Which uniaxial strain along z gives TlBr (CsCl type) a shortest interatomic distance of 3.510 Å, within 0.001 Å? Runs with PBE in the unnamed plane-wave code settle this. Only -1.5, -0.5, 0 and +1 % may be used as settings for the runs.

At −0.5 % the result is 3.504 Å.
At present the value is too low. It is known that stretching a crystal usually moves its atoms apart, so the search moves to +1 %. This gives 3.522 Å.
A linear estimate from the last two runs puts the target near 0.00 %. We take the closest setting, 0 %, and obtain 3.510 Å.
Result: 0 % gives 3.510 Å, which meets the target. Three runs were needed in all.